### Dependence of the Poisson's ratio of TiCo6Ge6 (P6/mmm) on share of Ge replaced by Si

The aim was to find the share of Ge replaced by Si at which the Poisson's ratio of TiCo6Ge6 (P6/mmm) reached 0.2376, within 0.0003. This was determined by calculations with PET-OMat-S in UPET 0.3.1. Runs were possible only at the following settings: 33.3, 50, 83.3 and 100 %.

At 50 %, the initial calculation yielded 0.2474.
The value was above the target. To establish the direction of change, a second run was made at 83.3 %, and it gave 0.2384.
Continuing in the same direction, the next calculation was carried out at 100 % and gave 0.2376.
The value was within the tolerance, so the search concluded after three runs.

The table below lists each of these runs in the order in which it was performed.

```
share replaced (%)  Poisson's ratio
50                           0.2474
83.3                         0.2384
100                          0.2376
```